Target: a density of 11.25 g/cm³ for Ir2Se3 (Pbcn), within 0.03 g/cm³. The setting varied is biaxial strain in the (001) plane, and each run uses PBEsol in CP2K. Runs can be performed only at -1.5, 0, +1.5 and +3 %.

At +1.5 %, the first result is 11.06 g/cm³. Current value: too low. As stretching a crystal usually lowers its density, the search turns to 0 %, which returns 11.25 g/cm³. This is within the tolerance, so the search ends.